Tuning the mean nearest-neighbour distance of HfSi4GeN8 (I-4) by biaxial strain in the (001) plane

Calculations with PBE in VASP 6.6.1 are used to determine the biaxial strain in the (001) plane at which HfSi4GeN8 (I-4) has a mean nearest-neighbour distance of 1.764 Å, within 0.001 Å. Because the runs were restricted to -4.5, -3, -1.5 and 0 %, intermediate settings are not considered here.

The first run, at 0 %, gives 1.777 Å. As the result is too high and stretching a crystal usually moves its atoms apart, the search moves to -1.5 %. That run gives 1.772 Å.

The last two runs, joined by a straight line, point to roughly -3.9 %. Since -4.5 % is the nearest setting available, it is calculated next and gives 1.765 Å. This lies within the tolerance, and the search ends.

In order of execution, the runs are summarized in the table below.

| strain (%) | mean nearest-neighbour distance (Å) |
|---|---|
| 0 | 1.777 |
| -1.5 | 1.772 |
| -4.5 | 1.765 |